Screening crystals that contain palladium for a prescribed Young's modulus

Among 10 crystals that contain palladium, one is to be found whose Young's modulus equals 69.6 GPa within a tolerance of 6.0 GPa. The candidates are calculated one after another, with PET-MAD-S 1.6 in UPET 0.3.1.

Earlier calculations provide the volume per atom for every candidate, as given in the following table.

| candidate | structure | volume per atom (Å³) |
|---|---|---|
| CsKPdF6 | F-43m | 18.101 |
| ZnCuPd2Ir4B4 | P1 | 12.170 |
| InAuPd2Sn2 | P-3m1 | 20.010 |
| CaPd2 | cubic Laves | 18.966 |
| InAuPdSn | P3m1 | 21.218 |
| BaZnPdSb2 | P4/nmm | 25.256 |
| PdP2 | Pa-3 | 15.793 |
| ThPd | Pnma | 24.151 |
| Pd2Pt4Si3 | Amm2 | 14.468 |
| MgPd | CsCl type | 15.692 |

Earlier results for crystals that contain palladium show that those with a larger volume per atom mostly have a lower Young's modulus. This is used to guide the choice of the next candidate.

The first candidate is ThPd, and its Young's modulus is found to be 52.0 GPa. A value below the target calls for a crystal with a smaller volume per atom. The choice falls on InAuPdSn (21.218 Å³), which yields 65.0 GPa. This crystal is therefore the one sought, and the search is ended.